I want to find the biaxial strain in the (001) plane at which TiSb2 (I4/mcm) has a c-axis Drude plasma energy of 1.80 eV, within 0.01 eV. For this, I run PBEsol calculations in the unnamed code. My calculations are restricted to the settings 0, +0.5, +1 and +1.5 %, so I cannot evaluate any value in between.

I start at 0 %. The result is 1.78 eV. I began at the extreme setting of the range. That result fell short of the target, which leaves only the settings on one side. With +1 % I get 1.85 eV.

A straight line through the last two runs reaches the target at about +0.29 %. The nearest available setting is +0.5 %, which gives 1.80 eV. This is within the tolerance, so I stop here.